# A target transverse speed of sound among crystals of space group P2_1/m

Task: find, among 10 crystals of space group P2_1/m, a crystal whose transverse speed of sound is 2.6 km/s (tolerance 0.1 km/s). Method: PBE, program: unnamed code, one candidate per run.

From earlier calculations, the volume per atom of every candidate is known. The values are:

| candidate | volume per atom (Å³) |
|---|---|
| Ni3PdSi4 | 12.963 |
| Sb2Te2S | 33.033 |
| Ba2Cd2BiAsF2 | 25.815 |
| Y2O3 | 13.930 |
| BeAl2O4 | 10.581 |
| Sb2Te2Se | 33.118 |
| Y2Si2O7 | 13.188 |
| HfTi2N3 | 10.384 |
| NiPd2IrGe2 | 14.942 |
| BeAlGaO4 | 11.104 |

For crystals of space group P2_1/m, earlier results indicate that the transverse speed of sound is mostly lower where the volume per atom is larger. The choice of candidates follows this trend. Sb2Te2S is calculated first and gives 1.2 km/s. Too low, so a smaller volume per atom is chosen: NiPd2IrGe2, at 14.942 Å³. Result: 1.9 km/s. The value is below the target. The next candidate, HfTi2N3, has a smaller volume per atom of 10.384 Å³ and yields 4.4 km/s. The linear estimate from the last two results is a volume per atom of about 13.666 Å³. The closest remaining candidate is Y2O3, at 13.930 Å³, which gives 2.7 km/s. The result is within the tolerance, so this is the crystal that was looked for.